For CdO (rock salt), I searched for the share of Cd replaced by Mg that gives a density of 4.70 g/cm³ within 0.20 g/cm³, using MACE-MPA-0 in MACE 0.3.16. There are no runs outside 0, 25, 50, 75 and 100 %, so intermediate settings cannot be checked.

At 0 % the result is 7.84 g/cm³.

Result of the first run is too high, and it was taken at the outermost setting. The search therefore continues on the only side left, with 25 %, giving 6.87 g/cm³.

Fitting a line through the last two results puts the target near 81 %. I ran the nearest setting, 75 %: 4.72 g/cm³.

This meets the target within the tolerance. Total: three runs.